We have 13 films that contain yttrium and want the one whose density of states near the Fermi level is 1.068 states/eV per atom, give or take 0.060 states/eV per atom. Each candidate is calculated separately with PBEsol in VASP.

For each candidate, the mean nearest-neighbour distance is known from earlier work. The table lists them.

| candidate | crystal structure | film | mean nearest-neighbour distance (Å) |
|---|---|---|---|
| YSc3InN5(100) | – | 10 Å, In at the surface | 2.159 |
| LuYMgAl(110) | F-43m | 10.2 Å | 3.080 |
| YMnAl(100) | – | 10 Å, Al at the surface | 2.586 |
| Y2ZrB6(11-20) | – | 10 Å, Zr at the surface | 2.041 |
| GdYS2(001) | – | 11 Å, Gd at the surface | 2.696 |
| YAg(110) | CsCl type | 12.7 Å | 3.020 |
| Y2C(11-20) | – | 7 Å, Y at the surface | 2.279 |
| Y2AlNi2(100) | Immm | 4.1 Å | 2.484 |
| LaYSe2(110) | – | 8 Å, Y at the surface | 2.871 |
| YAl(110) | CsCl type | 7.6 Å | 3.087 |
| YZnPt(110) | I4mm | 5.0 Å | 2.638 |
| Ca2Y(001) | – | 8 Å, Ca at the surface | 3.515 |
| PrY2(0001) | – | 8 Å, Y at the surface | 3.114 |

For films that contain yttrium, previous results suggest that the mean nearest-neighbour distance and the density of states near the Fermi level tend to rise together. So a candidate with a larger mean nearest-neighbour distance is likely to have a higher density of states near the Fermi level as well.

The calculation for LuYMgAl(110), the first candidate, gives 0.877 states/eV per atom.

Too low. A larger mean nearest-neighbour distance should help, so PrY2(0001) is next, with a mean nearest-neighbour distance of 3.114 Å, and it gives 3.389 states/eV per atom.

That is too high, so the next candidate should have a smaller mean nearest-neighbour distance: YAl(110), with 3.087 Å. It gives 1.099 states/eV per atom.

So this crystal is the one, found after three runs.